# Search over biaxial strain in the (100) plane for a target mean nearest-neighbour distance in InGe2SbTe5 (Cm)

The target is a mean nearest-neighbour distance of 2.8193 Å for InGe2SbTe5 (Cm), with a tolerance of 0.0010 Å. We vary the biaxial strain in the (100) plane and compute each setting with SevenNet-0 in SevenNet. The setup permits runs at 0, +1.5, +3 and +4.5 %. No intermediate or further settings enter the calculation.

We start at +1.5 % and obtain 2.8391 Å. Too high. A single run gives no direction, so we add a run at +4.5 %, which yields 2.8188 Å. This is close enough to the target of 2.8193 Å, and the protocol ends after two runs.